Sought is the strain along [001] under uniaxial stress that brings the density of NbVNi6 (C2/m) to 9.060 g/cm³, to within 0.004 g/cm³, as calculated with PBEsol in VASP 6.6.1. The setting must be one of -2, -1, 0, +1 and +2 %, as no other runs are possible.

At 0 %, the first run gives 9.079 g/cm³.

Known from physics: stretching a crystal usually lowers its density. With the current value too high, the search moves to +1 % and obtains 9.057 g/cm³. The search therefore ends here, after two runs, with a result close enough to 9.060 g/cm³.